For a set of 10 crystals of two elements, the task is to find one with a refractive index of 1.669, within 0.020. Candidates are calculated one by one with HLE16 in VASP. The crystal structures had been relaxed with r2SCAN before these calculations. Values of minimum direct gap from earlier calculations are collected for all candidates in the following table.

| candidate | structure | minimum direct gap (eV) |
|---|---|---|
| BeTe | zinc blende | 4.054 |
| BeS | zinc blende | 6.555 |
| BeO | zinc blende | 8.762 |
| In2O3 | R-3c | 2.356 |
| GaP | zinc blende | 2.325 |
| Ga2O3 | R-3c | 3.813 |
| ZnSe | zinc blende | 2.620 |
| ZnTe | zinc blende | 2.119 |
| BeSe | zinc blende | 5.042 |
| MgTe | wurtzite | 3.410 |

Among crystals of two elements, a larger minimum direct gap has mostly come with a lower refractive index in earlier results. The search used this to decide which candidate to try.

Starting with MgTe, the calculated refractive index is 2.076. Too high, so a crystal with a larger minimum direct gap is tried: BeS, at 6.555 eV, which gives 2.120. The result for BeS moved away from the target, against the rule of thumb, so the minimum direct gap is not all that counts. The search continues. Since the value is too high, the next candidate is BeO, with a larger minimum direct gap of 8.762 eV. Its result is 1.675. This crystal is therefore the one the search was looking for.